To establish the share of Li replaced by K that gives LiF (rock salt) a lattice parameter a of 5.298 Å (tolerance 0.060 Å), a series of optB88-vdW calculations was performed with CP2K. Runs are available at 0, 25, 75 and 100 % and at no other settings.

The first calculation, at 75 %, gave 5.165 Å.

The value is too low, and one point alone does not indicate the direction of the trend. A second run at 100 % gave 5.323 Å.

With this value inside the tolerance, the search was concluded.

An interpolation between the runs indicates that 5.298 Å itself would be obtained at roughly 96.0 %.